The task is to find the biaxial strain in the (0001) plane at which BN (wurtzite) has a band gap of 5.17 eV, to within 0.01 eV. Calculations with PBE+D3(BJ), performed in VASP, provide the answer. Calculations can be carried out only at the following settings: -0.75, 0, +0.75 and +1.5 %.

The first run, at +0.75 %, gives 5.24 eV. The value is above the target, and one run alone does not indicate the direction of change. A second run at 0 % gives 5.18 eV. This result lies within the tolerance of the target, and the search ends here.